The pressure at which AlIn3Sb2N2 (Cmm2) has a mean nearest-neighbour distance of 2.225 Å (tolerance 0.001 Å) is determined from a series of rev-vdW-DF2 calculations with CP2K 2026.2. Calculations are available only at 0, 1, 2 and 3 GPa.

Starting at 0 GPa, the value obtained is 2.252 Å.

It is known that pressure usually brings the atoms closer together. As the value so far is too high, the search continued with 2 GPa. The result was 2.233 Å.

By a linear estimate from the two latest runs, the target lies at about 2.8 GPa. The run is made at 3 GPa, the nearest possible setting, and gives 2.225 Å.

The deviation from the target 2.225 Å is within the tolerance, so the search stops here.